At which pressure does the volume per atom of Mg2Sn (antifluorite) come to 23.39 Å³, within 0.10 Å³? Calculations with PBE+D3(BJ) in Quantum ESPRESSO 7.5 are used to answer this. The available settings are limited to 0, 1.5, 3, 4.5 and 6 GPa.

The search begins at 0 GPa, which gives 25.19 Å³. The value so far is too high. Since pressure lowers the volume per atom, the next setting is 3 GPa, which gives 23.72 Å³.

The previous step did not go far enough, so 4.5 GPa is tried next, with the result 23.15 Å³. The target of 23.39 Å³ lies between the results for the neighbouring settings 3 GPa and 4.5 GPa. Neither result is within the tolerance, so the search ends without a match. The closest is 4.5 GPa at 23.15 Å³, and linear interpolation places the target near 3.9 GPa.